The shear strain between [1-100] and [0001] at which the mean nearest-neighbour distance of TaNbMo2P4 (P3m1) reaches 2.42 Å, within 0.01 Å, was determined from PBEsol calculations performed with CP2K. No runs are possible at settings other than 0, +1.8, +3.6 and +5.4 %.

The first calculation, performed at 0 %, yielded 2.48 Å. The first run sat at the edge of the available settings and exceeded the target. The search therefore moved inward to +1.8 %, where the result was 2.46 Å.

From a straight line through the two most recent points, the target is expected at about +5.4 %. The run at +5.4 %, the nearest available setting, yielded 2.42 Å. This is within the tolerance, and the search was therefore ended.